### Searching crystals of space group P-3m1 for a chosen elastic constant C11

Which of 9 crystals of space group P-3m1 has an elastic constant C11 of 390.88 GPa, within 20.00 GPa? We calculate the elastic constant C11 one candidate at a time with MACE-MPA-0 in MACE.

Earlier calculations supply the mean nearest-neighbour distance for all candidates. We list them in the table below.

```json
[
  {"candidate": "LaLuAl2O6", "mean nearest-neighbour distance (Å)": 1.951},
  {"candidate": "HfTi2N3", "mean nearest-neighbour distance (Å)": 2.163},
  {"candidate": "Y2InN3", "mean nearest-neighbour distance (Å)": 2.415},
  {"candidate": "NbV2B2C", "mean nearest-neighbour distance (Å)": 2.160},
  {"candidate": "Ba2TiMoS6", "mean nearest-neighbour distance (Å)": 2.634},
  {"candidate": "In3Te2S", "mean nearest-neighbour distance (Å)": 2.995},
  {"candidate": "CoAgSn2", "mean nearest-neighbour distance (Å)": 2.637},
  {"candidate": "Sc2GaN3", "mean nearest-neighbour distance (Å)": 2.203},
  {"candidate": "Zr2TiSe6", "mean nearest-neighbour distance (Å)": 2.686}
]
```

To choose candidates, we use a trend from earlier results: among crystals of space group P-3m1, a larger mean nearest-neighbour distance mostly comes with a lower elastic constant C11.

We start with Y2InN3, which gives 284.88 GPa. The value lies below the target, so the next candidate has a smaller mean nearest-neighbour distance: Sc2GaN3 at 2.203 Å, giving 393.97 GPa. The result satisfies the target 390.88 GPa, so the search ends here. It takes two runs.